Using VASP at the LDA level, we calculate the estimated Vickers hardness of 8 crystals that contain aluminium one at a time until a value of 4.3 GPa, within 0.3 GPa, is found.

For each candidate, the mean nearest-neighbour distance is already available from earlier calculations and is reported below.

```
candidate      structure  mean nearest-neighbour distance (Å)
Al3Ga2As5            R3m                               2.4362
Al2GaIn3N6          P31m                               1.9465
AlGa4As3P2           R3m                               2.3828
AlGaSbAs            P3m1                               2.4896
Al2Ga2InAs5         Imm2                               2.4575
Al3SbAsP            Imm2                               2.4535
AlGaIn2N4             Pm                               1.9584
AlSb         zinc blende                               2.6544
```

The choice of candidates is guided by the observation, from earlier results for crystals that contain aluminium, that a larger mean nearest-neighbour distance tends to coincide with a lower estimated Vickers hardness. We begin with AlGa4As3P2, for which the estimated Vickers hardness is 7.3 GPa. With the value too high, a larger mean nearest-neighbour distance is sought, and AlSb (2.6544 Å) is selected. It returns 4.5 GPa. Agreement with 4.3 GPa is achieved within the tolerance, identifying this crystal as the one sought.